Volume per atom of TiPd (Pmma) and the strain along [010] under uniaxial stress required for a given value

This entry determines, by calculations with r2SCAN in VASP 6.6.1, the strain along [010] under uniaxial stress that brings the volume per atom of TiPd (Pmma) to 15.76 Å³ within 0.01 Å³. The settings open to calculation are restricted to 0, +1.5, +3 and +4.5 %.

At 0 %, the starting point, the result is 15.48 Å³. The search has so far produced a value that is too low. Because stretching a crystal usually gives it more volume, it proceeds to +3 %, where the result is 15.69 Å³. Linear estimation from the last two runs suggests +4.0 %. Taking the nearest available setting, +4.5 %, one obtains 15.76 Å³. The result meets the target within the tolerance, and the search stops here, after three runs.

The complete sequence of runs is tabulated below.

```
strain (%)  volume per atom (Å³)
0                          15.48
3                          15.69
4.5                        15.76
```